The question addressed by these r2SCAN calculations in VASP is at which strain along [111] under uniaxial stress the maximum zone-centre phonon frequency without LO shift of MgO (rock salt) equals 397.15 cm⁻¹, within a tolerance of 0.50 cm⁻¹. Runs can be performed at 0, +0.5, +1 and +1.5 %, and at no settings in between.

The first run, at +0.5 %, gives 403.76 cm⁻¹. This is too high, and a single run does not show which direction to go, so a second run is made at 0 %. It gives 407.33 cm⁻¹. A straight line through the last two runs reaches the target at about +1.43 %. The nearest available setting is +1.5 %, which gives 396.91 cm⁻¹. Since this falls within the tolerance, the search is finished.

All runs are collected in the following table in the order in which they were carried out.

```
strain (%)  max. phonon at Γ, no LO shift (cm⁻¹)
0.5                                       403.76
0                                         407.33
1.5                                       396.91
```